### Thickness of a film with (010) faces as a means of setting the minimum direct gap of Cd4TeSeS2 (Cm)

For Cd4TeSeS2 (Cm), we seek the thickness of a film with (010) faces that brings the minimum direct gap to 1.78 eV, allowing a deviation of 0.05 eV. The values come from VASP 6.6.1 calculations with PBEsol. Calculations are available at 4.3, 6.4, 8.6 and 10.7 Å and at no other settings.

A first calculation is made at 8.6 Å and returns 1.55 eV. The value falls short of the target, but one run alone does not reveal which way the setting should change. A second run at 10.7 Å gives 1.37 eV. Because that step led away from the target, the next run goes to the other side, at 6.4 Å. It gives 1.75 eV. Since this falls within the tolerance, the search is complete.

For reference, the table below lists every run in the sequence in which it was made.

```json
[
  {"thickness (Å)": 8.6, "minimum direct gap (eV)": 1.55},
  {"thickness (Å)": 10.7, "minimum direct gap (eV)": 1.37},
  {"thickness (Å)": 6.4, "minimum direct gap (eV)": 1.75}
]
```